Calculations with PBEsol in VASP were used to find the thickness of a film with (11-20) faces at which AlBAsN (R3m) has a mean nearest-neighbour distance of 1.739 Å, within 0.001 Å. Only the settings 4.9, 6.5, 8.1 and 9.8 Å can be computed.

We started at 8.1 Å and obtained 1.732 Å. The result fell short of the target. A second run at 9.8 Å was needed to see which way to move, and it gave 1.739 Å. This meets the tolerance. In total, the search required two runs.